We want the biaxial strain in the (001) plane at which BaWO4 (I4_1/a) has a density of 6.48 g/cm³, to within 0.01 g/cm³. The runs below use PBEsol in Quantum ESPRESSO 7.5. For this question, the choice is limited to -2.25, -1.5, -0.75 and 0 %, since those are the only settings at which runs are possible.

A first calculation at 0 % returns 6.44 g/cm³. At this point the result is too low. It is known that stretching a crystal usually lowers its density. Following that, the next run uses -0.75 %, and the value there is 6.48 g/cm³. That result is close enough to the target, and the search ends.